At which strain along [100] under uniaxial stress does the density of Zr2TiVC4 (Pmmm) reach 5.86 g/cm³, within 0.01 g/cm³? We answer this with calculations using SevenNet-l3i5 in SevenNet. The available settings are 0, +1, +2 and +3 %. Values between them cannot be run.

Run 1 is at 0 % and gives 5.93 g/cm³. The next run uses +2 % and gives 5.86 g/cm³. This choice follows from two facts: the value so far is too high, and stretching a crystal usually lowers its density. No further runs are needed, because this value is within the tolerance. In total, the search took two runs.